Identifying a crystal with a target lattice parameter c among crystals of the NiAs type

We sought, among 12 crystals of the NiAs type, a crystal with a lattice parameter c of 5.4221 Å to within 0.0700 Å. Candidates were calculated one after another with MS2 using VASP. The following table gives the known mean atomic mass of each candidate.

```
candidate  mean atomic mass (u)
PtBi                      202.0
BP                         20.9
NbP                        61.9
VN                         32.5
ZrN                        52.6
PdBi                      157.7
BiSb                      165.4
NbS                        62.5
TiAs                       61.4
InP                        72.9
GaN                        41.9
MgTe                       76.0
```

Earlier results for crystals of the NiAs type show that those with a higher mean atomic mass mostly have a larger lattice parameter c. This trend was used to guide the choice among the candidates.

The calculation for BP, taken first, gives 5.0146 Å. To raise the result, we selected a crystal with a higher mean atomic mass: ZrN, at 52.6 u. Its calculation yields 5.4708 Å. With the tolerance met, this crystal is identified as the one sought.